**Identifying a crystal with a chosen Fermi velocity among crystals of space group Pmmm**

This search targets a Fermi velocity of 2.60 ×10⁵ m/s, within 0.06 ×10⁵ m/s, among 12 crystals of space group Pmmm. Each candidate is calculated separately with PW91 in SIESTA 5.4.2. The structures used here were obtained from an earlier relaxation with PBEsol. Each candidate's mean atomic mass, known in advance, is given in the table.

```
candidate  mean atomic mass (u)
Fe2NiPt                   91.37
CoNiPt2                  126.95
Co3Pd                     70.80
Fe2CoPt                   91.43
Co3Cu                     60.09
FeCoNi2                   58.04
Co3Ag                     71.17
FeCoNiPd                  69.97
Fe2PdPt                  103.30
Fe2CoNi                   57.33
FeCoNiPt                  92.14
MnFeCoNi                  57.10
```

Earlier results for crystals of space group Pmmm show that a higher mean atomic mass mostly goes with a higher Fermi velocity, which guides the choice of candidates.

The first candidate is Fe2PdPt, with a Fermi velocity of 4.51 ×10⁵ m/s.

This is too high, so a crystal with a lower mean atomic mass follows: MnFeCoNi, with 57.10 u. It gives 2.58 ×10⁵ m/s.

No further candidates need to be examined, since this crystal meets the tolerance.